### SrTe (rock salt): finding the thickness of a film with (110) faces that gives a chosen electron affinity

Which thickness of a film with (110) faces brings the electron affinity of SrTe (rock salt) to 2.38 eV, within 0.02 eV? Calculations with HSE06+D3(BJ), carried out in VASP, settle this. A separate relaxation with PBEsol supplied the crystal structures. The available runs are limited to 4.7, 9.4, 14 and 18.7 Å.

The first run, at 9.4 Å, gives 2.25 eV. This is too low. One run does not show which way to go, so a second run follows at 4.7 Å. It gives 2.13 eV.

That step took the result in the wrong direction. At 14 Å, on the opposite side, the value is 2.39 eV. This value is close enough to the target of 2.38 eV. No further run is needed.